Determination of the pressure at which Cu2O (Pn-3m) attains a specified density

Calculations with rigid-ion Morse in LAMMPS 22 Jul 2025 are carried out at several values of the pressure until the density of Cu2O (Pn-3m) lies within 0.030 g/cm³ of 6.303 g/cm³. Results can be obtained at 0, 4, 8, 12 and 16 GPa and at no other setting.

The initial run is made at 0 GPa and gives 6.103 g/cm³. The last value was too low, and pressure raises the density. Accordingly, 8 GPa is tried next and yields 6.471 g/cm³. From the last two runs, a linear estimate puts the target at about 4.3 GPa. At 4 GPa, the nearest setting to this, the result is 6.302 g/cm³. The result meets the target within the tolerance, and the search stops here, after three runs.

The following table gives every run, in the sequence in which it was performed.

| pressure (GPa) | density (g/cm³) |
|---|---|
| 0 | 6.103 |
| 8 | 6.471 |
| 4 | 6.302 |